Sought is the crystal among 10 crystals of three elements with a Young's modulus of 28 GPa, within 5 GPa. The Young's modulus is calculated one candidate at a time with SevenNet-0 in SevenNet.

Earlier calculations give the following values of volume per atom for the candidates.

```
candidate  structure  volume per atom (Å³)
Mg5HgO6         C2/m                10.626
Si10GeSn          Cm                21.530
Zn4Se3S        P-43m                22.759
TiIr3O8         Cmmm                10.990
Nb6CoRh        P-4m2                16.948
RhIrO4          Cmmm                10.880
In2SeS        Pmn2_1                26.912
Ta6CN2          P312                13.732
TaCoW2         F-43m                15.302
ZnSnO3          C2/m                12.746
```

Earlier results for crystals of three elements show that those with a larger volume per atom mostly have a lower Young's modulus. This is used to guide the choice of candidates. First, ZnSnO3 is calculated. Its Young's modulus is 112 GPa. The result is too high. Si10GeSn, whose volume per atom is larger at 21.530 Å³, follows and gives 99 GPa. This is too high, so a crystal with a larger volume per atom is taken next: In2SeS, with 26.912 Å³. It gives 28 GPa. The crystal sought is thus identified after three runs.